At what biaxial strain in the (001) plane does VRuO4 (P2_1/c) have a volume per atom of 8.854 Å³, to within 0.020 Å³? I find out with calculations in UPET 0.3.1, using PET-OMAD-S. Only the settings -2, -1, 0, +1 and +2 % are open to calculation.

The first run, at 0 %, gives 9.053 Å³.

The value so far is too high. Since stretching a crystal usually gives it more volume, I move to −2 %, which gives 8.863 Å³.

This is within the tolerance, so I stop here.